We searched 11 films with (010) faces that contain phosphorus for an ionisation energy of 5.453 eV (within 0.020 eV). The ionisation energy of each candidate was computed in turn with PBEsol in VASP 6.6.1. Each candidate's mean nearest-neighbour distance is already available from earlier calculations, and we list these values here.

```json
[
  {"candidate": "Ga3Sb2P(010)", "crystal structure": "Imm2", "film": "18.7 Å", "mean nearest-neighbour distance (Å)": 2.454},
  {"candidate": "Ga2AsP(010)", "crystal structure": "Cm", "film": "5.9 Å", "mean nearest-neighbour distance (Å)": 2.357},
  {"candidate": "AlGaInP3(010)", "crystal structure": "Cm", "film": "5.9 Å", "mean nearest-neighbour distance (Å)": 2.370},
  {"candidate": "AlB3As2P2(010)", "crystal structure": "Cm", "film": "6.8 Å", "mean nearest-neighbour distance (Å)": 2.025},
  {"candidate": "GaIn2AsP2(010)", "crystal structure": "Imm2", "film": "6.1 Å", "mean nearest-neighbour distance (Å)": 2.451},
  {"candidate": "Al3Ga2As2P3(010)", "crystal structure": "Cm", "film": "5.9 Å", "mean nearest-neighbour distance (Å)": 2.362},
  {"candidate": "Al3AsPN(010)", "crystal structure": "Imm2", "film": "3.7 Å", "mean nearest-neighbour distance (Å)": 2.088},
  {"candidate": "GaIn2P3(010)", "crystal structure": "Imm2", "film": "18.2 Å", "mean nearest-neighbour distance (Å)": 2.423},
  {"candidate": "AlIn2AsP2(010)", "crystal structure": "Cm", "film": "10.3 Å", "mean nearest-neighbour distance (Å)": 2.431},
  {"candidate": "AlGa2In2P5(010)", "crystal structure": "Imm2", "film": "7.9 Å", "mean nearest-neighbour distance (Å)": 2.381},
  {"candidate": "Al5SbAs2P2(010)", "crystal structure": "Imm2", "film": "8.1 Å", "mean nearest-neighbour distance (Å)": 2.415}
]
```

In earlier results for films with (010) faces that contain phosphorus, candidates with a larger mean nearest-neighbour distance mostly had a lower ionisation energy, so we let the mean nearest-neighbour distance steer the search.

First in line is AlIn2AsP2(010). Its ionisation energy is 5.234 eV. This is too low, so we turn to a crystal with a smaller mean nearest-neighbour distance: Ga2AsP(010), whose mean nearest-neighbour distance is 2.357 Å. It gives 5.486 eV. A straight line through the last two results puts the target at a mean nearest-neighbour distance of about 2.367 Å. Of the candidates left, AlGaInP3(010) comes nearest, with 2.370 Å, and it gives 5.455 eV. This is within the tolerance of the target value, so this crystal is the one we were looking for, found after three runs.